The question addressed here is which of 17 crystals of two elements has a shear modulus of 74 GPa, within 4 GPa. The shear modulus is calculated for one candidate at a time with SevenNet-0 in SevenNet 0.13.0.

For each candidate the mean nearest-neighbour distance is known from prior calculations, as set out below.

```
candidate,structure,mean nearest-neighbour distance (Å)
Zr2V,P-6m2,2.860
ScAl2,cubic Laves,2.837
In2Co3,P-3m1,2.495
MnFe6,C2/m,2.421
AlNi,CsCl type,2.499
NiTe,NiAs type,2.653
CoCu3,Cmmm,2.481
AlN,zinc blende,1.905
Ta4N,Pm-3m,2.336
SnO2,P4_2/mnm,2.092
AlCu,R-3m,2.599
TiPd,P4/mmm,2.793
InSb,zinc blende,2.873
In2Au,antifluorite,2.897
FeNi2,Cmcm,2.472
HgSe,zinc blende,2.717
GeC7,P-43m,1.613
```

In crystals of two elements, a larger mean nearest-neighbour distance has usually been associated with a lower shear modulus. This observation, limited to crystals of two elements, guides the order in which candidates are examined. The first calculation concerns In2Co3 and yields a shear modulus of 23 GPa. Because this value is below the target, the next calculation concerns SnO2, whose mean nearest-neighbour distance is smaller, at 2.092 Å. It returns 77 GPa. The value lies within the tolerance of the target, and the crystal sought has been identified after two runs.